Using LDA in Quantum ESPRESSO 7.5, runs at several settings of biaxial strain in the (0001) plane are made until the mean nearest-neighbour distance of WTeS (P-6m2) lies within 0.001 Å of 2.569 Å. Runs can be done only at -2.4, -1.2, 0, +1.2 and +2.4 %.

The first run, at 0 %, gives 2.556 Å.

So far the result is too low, and stretching a crystal usually moves its atoms apart. This points to +2.4 % as the next setting. It gives 2.569 Å. Here the result meets the target of 2.569 Å within the tolerance, and the search is finished.